### Pressure needed to reach a target density for Ba3Ti2SnO9 (P4/mmm)

Goal: find the pressure at which Ba3Ti2SnO9 (P4/mmm) has a density of 6.423 g/cm³ within 0.020 g/cm³, using MACE-MPA-0 calculations in MACE. Sampling is restricted to 0, 4, 8 and 12 GPa, with nothing in between.

With 12 GPa as the starting point, the value is 6.702 g/cm³.

Next is 4 GPa, chosen because pressure raises the density and the value so far is too high. It gives 6.431 g/cm³. This falls within the tolerance, so the search for 6.423 g/cm³ ends with two runs.